The question was at which strain along [001] under uniaxial stress the uniaxial stress of PdSeS (P2_1/c) would come to 0.164 GPa, with a tolerance of 0.020 GPa. Calculations with rVV10 in the unnamed plane-wave code were used to answer it. Runs were limited to -1, -0.5, +0.5 and +1 %, and the answer was sought among these settings only.

A first run was made at −1 %. It gave −0.174 GPa. So far the value had been too low. It is established that more stretching needs more tensile stress, so −0.5 % was chosen for the next run, and it gave −0.085 GPa. From the last two runs, a linear estimate placed the target near +0.90 %. We used the closest available setting, +1 %, and obtained 0.164 GPa. The search ended at +1 %, where the result of 0.164 GPa met the target. It had taken three runs.